Which of 10 crystals of space group C2 has a volume per atom of 17.17 Å³, within 0.70 Å³? The volume per atom is calculated for one candidate at a time with r2SCAN in VASP.

Known values of mean atomic mass for the candidates:

| candidate | mean atomic mass (u) |
|---|---|
| Zr2Si3Ge | 57 |
| Cd2Cu2Ag2GeSnSe8 | 87 |
| ZrTi3Si4Ge4 | 53 |
| ZrGeSn2Se4S4 | 70 |
| SiSn3O8 | 43 |
| ZrTi5C2N2 | 38 |
| Al3GaFe2 | 44 |
| Si8Ge2SnC | 42 |
| MgZnCd2Hg2Te6 | 123 |
| ZrHf5S2 | 131 |

For crystals of space group C2, the mean atomic mass and the volume per atom mostly rise together. Earlier results show this. The choice of the next candidate follows it.

Starting with ZrTi3Si4Ge4 gives 15.56 Å³. Too low. Zr2Si3Ge is chosen next for its higher mean atomic mass of 57 u. The result is 16.95 Å³. That is close enough to 17.17 Å³. This crystal is the one looked for.